# Adjustment of pressure to obtain a given change in volume per atom in GaBAsN (P-6m2)

At which pressure does the change in volume per atom of GaBAsN (P-6m2) come to −4.87 %, within a tolerance of 0.20 %? This is established through calculations with PBE+D3(BJ) using SIESTA. For this purpose, computations are limited to the values 0.5, 1, 1.5 and 2 GPa.

The search begins at 1 GPa, where the result is −3.30 %. As the value is too high and the direction of change is not yet known, a second run at 1.5 GPa is performed, with a result of −4.84 %. With this result the target of −4.87 % is met within the tolerance, and the search is complete.